You wanted to know what pressure brings the lattice parameter c of AlGaNi6 (P4/mmm) to 7.003 Å, give or take 0.002 Å. I ran PBEsol calculations in VASP 6.6.1 to find out. The set-up only allows runs at 0, 1.5, 3 and 4.5 GPa, so I can't check any intermediate values.

The first run, at 0 GPa, gave 7.051 Å.

Because pressure usually shortens the lattice parameters, a value that is too high tells you which side of the range to search. I therefore went to 1.5 GPa and got 7.034 Å.

Fitting a straight line to the last two runs points to about 4.2 GPa. The run at 4.5 GPa, as close to that as the settings allow, gave 7.002 Å.

That falls within the tolerance, so no further runs were needed.